# Adjusting pressure to set the maximum zone-centre phonon frequency without LO shift of Al2AsP (R3m)

Target: maximum zone-centre phonon frequency without LO shift of Al2AsP (R3m) equal to 418.40 cm⁻¹, tolerance 0.70 cm⁻¹. Variable: pressure. Method: PBE. Program: VASP 6.6.1. Runs are available only at the following settings: 0, 0.5, 1, 1.5 and 2 GPa.

At 0.5 GPa, the calculated value is 411.41 cm⁻¹.

Result too low. To establish the direction, the next run is at 1.5 GPa: 418.10 cm⁻¹. The search is terminated: the tolerance is satisfied after two runs.